KLaSiS4 (P2_1/m) and biaxial strain in the (001) plane: a step-by-step search for a wanted density

The task is to find the biaxial strain in the (001) plane at which KLaSiS4 (P2_1/m) has a density of 2.999 g/cm³, give or take 0.007 g/cm³. We use r2SCAN in VASP and try one setting after another. Only -1.2, 0, +1.2 and +2.4 % are available as settings for the runs, and any answer must be chosen from among them.

Our first calculation, at 0 %, yields 3.049 g/cm³.

Because the current value is too high, we need to push it the other way. Here a basic physical fact helps: stretching a crystal usually lowers its density. Following it, we choose +1.2 % and obtain 2.998 g/cm³.

With 2.998 g/cm³ at +1.2 %, we have reached the target of 2.999 g/cm³. The search took two runs.